Selection of crystals that contain tin by Fermi velocity

This search looked among 9 crystals that contain tin for one with a Fermi velocity of 8.64 ×10⁵ m/s, within 0.20 ×10⁵ m/s. Candidates were calculated one after another using RPBE in GPAW 26.7.0.

The mean atomic mass was available for all candidates before the search and is shown in the following table.

\begin{tabular}{lrr}
\hline
candidate & structure & mean atomic mass (u) \\
\hline
PtSn & NiAs type & 156.9 \\
IrSn & NiAs type & 155.5 \\
Cu2AgSn & P-6m2 & 88.4 \\
AgAu2Sn & F-43m & 155.1 \\
Ni2AgSn & F-43m & 86.0 \\
Co2AgSn & F-43m & 86.1 \\
SiSn & R-3m & 73.4 \\
AgPd2Sn & F-43m & 109.9 \\
FeSn2 & P4/mmm & 97.8 \\
\hline
\end{tabular}

In earlier results for crystals that contain tin, those with a higher mean atomic mass mostly also had a higher Fermi velocity, and this trend guided the search. The first calculation, for Ni2AgSn, gave a Fermi velocity of 5.45 ×10⁵ m/s. To raise the value, a higher mean atomic mass was needed. AgPd2Sn, with a mean atomic mass of 109.9 u, came next and gave 8.59 ×10⁵ m/s. With this, the crystal matching 8.64 ×10⁵ m/s had been found, after two runs.